The question was at which share of Al replaced by Sc the mean nearest-neighbour distance of AlN (P4_2/mnm) comes to 1.868 Å, within 0.006 Å. We answered it with PET-OMat-S+D3(BJ) calculations in UPET 0.3.1. Runs can be performed at 0, 25, 50 and 75 %, and at no other setting.

The first run, at 75 %, gave 1.994 Å. Starting at the limit of the range, the first run gave too high a value. The remaining settings all lie on one side of it. Of these, 25 % comes next. Its run gives 1.898 Å. The last two runs define a straight line that meets the target at roughly 9 %. The nearest setting we could use was 0 %, and it gave 1.864 Å. This lies within the tolerance of the target value. No further runs are needed.